The aim is to find the pressure at which ZnNiPCl (I-4m2) has a volume per atom of 15.97 Å³, within 0.05 Å³. The runs were made with PBE in VASP. For this question the available settings are 0, 1.5, 3 and 6 GPa. No other values can be computed.

The search starts at 0 GPa, with a result of 17.06 Å³. It is known that pressure lowers the volume per atom. As the value obtained so far is too high, the search moves to 1.5 GPa, and the result there is 16.75 Å³. The last two results, joined by a straight line, reach the target at about 5.3 GPa. A run at 6 GPa, the nearest setting, gives 15.98 Å³. Since this falls within the tolerance, the search is complete after three runs.

The table below lists every run described above, in the order in which it was made.

| pressure (GPa) | volume per atom (Å³) |
|---|---|
| 0 | 17.06 |
| 1.5 | 16.75 |
| 6 | 15.98 |